Let's find a crystal among 10 crystals of space group Pnnm whose volume per atom is 22.493 Å³, within 0.700 Å³. We run SevenNet with SevenNet-0 on one candidate at a time. Here is the mean atomic mass of each candidate, known before the search starts.

\begin{tabular}{lr}
\hline
candidate & mean atomic mass (u) \\
\hline
PtGe2 & 113 \\
FeS2 & 40 \\
AlH3 & 8 \\
Ca3In2P4 & 53 \\
CuS2 & 43 \\
RuAs2 & 84 \\
Ca3In2Sb4 & 93 \\
FeSe2 & 71 \\
FeP2 & 39 \\
CaI2 & 98 \\
\hline
\end{tabular}

For crystals of space group Pnnm, earlier results suggest that a higher mean atomic mass mostly goes with a larger volume per atom. That tells us which candidate to try. First up is Ca3In2P4, with a volume per atom of 24.185 Å³. Too high. FeS2, whose mean atomic mass is 40 u, is lower in mean atomic mass and gives 13.560 Å³. The linear estimate from the last two results is a mean atomic mass of about 51 u. We take CuS2 (43 u), the closest one left, and get 16.481 Å³. After three runs, the picture is this. Based on our results and the rule behind the search, the wanted crystal should have a mean atomic mass between 43 u and 53 u. When we check the untried candidates, not one of them has a mean atomic mass in that interval. So we close the search without finding it. For reference, the closest value we saw was Ca3In2P4's, 24.185 Å³.